## Tuning the effective hole mass of Ga4Se3S (P3m1) through the biaxial strain in the (0001) plane

To find the biaxial strain in the (0001) plane that gives Ga4Se3S (P3m1) an effective hole mass of 0.27 mₑ (within 0.01 mₑ), I ran VASP 6.6.1 with rev-vdW-DF2 at several settings. The calculations can only be done at -4.5, -3, -1.5 and 0 %, so those are the values to pick from.

The first run, at 0 %, gave 0.24 mₑ. The first run used a setting at one end of the range, and its value was too low. So only settings on one side are left. Next I tried -3 %. It gives 0.32 mₑ.

A straight line through the two latest results hits the target near -1.1 %. The nearest setting is -1.5 %, and there the result was 0.29 mₑ. Neither -1.5 % nor 0 % is within the tolerance, though 0.27 mₑ lies between their results. They are neighbours, so nothing is left to try. The nearer one is -1.5 %, at 0.29 mₑ. A linear estimate gives about -0.9 %.